Calculations with PBEsol in Quantum ESPRESSO, made one candidate at a time, are used to find which of 10 films that contain indium reaches a band gap of 1.18 eV, within 0.05 eV. The table that follows sets out the mean nearest-neighbour distance for each candidate, taken from earlier calculations.

```
candidate         crystal structure    film  mean nearest-neighbour distance (Å)
AlInP2(11-20)                   R3m   8.0 Å                                2.388
In2Bi(11-20)               P6_3/mmc   5.4 Å                                3.168
Li2InPd(110)                  F-43m   8.9 Å                                2.661
In4Au(100)                     C2/m   9.2 Å                                2.854
ScInO3(0001)                    R-3  19.2 Å                                2.061
In2Cu(010)                     C2/m   8.6 Å                                2.601
Ga2In2SbAs3(010)                 Cm   6.3 Å                                2.533
In5SbP4(100)                  I-4m2   8.5 Å                                2.554
Ga4InP5(11-20)                  R3m   7.8 Å                                2.351
GaIn3N4(010)                     Cm   5.2 Å                                1.998
```

Among films that contain indium, a larger mean nearest-neighbour distance has usually gone together with a smaller band gap. That pattern steers the search.

Beginning with Ga2In2SbAs3(010), we obtain a band gap of 0.18 eV. The result falls short, pointing to a crystal with a smaller mean nearest-neighbour distance. We take ScInO3(0001), at 2.061 Å, and obtain 2.98 eV. A linear estimate from the two latest results places the target at about 2.364 Å in mean nearest-neighbour distance. Ga4InP5(11-20), at 2.351 Å, is the closest remaining candidate, giving 1.17 eV. This crystal is the one the search set out to find.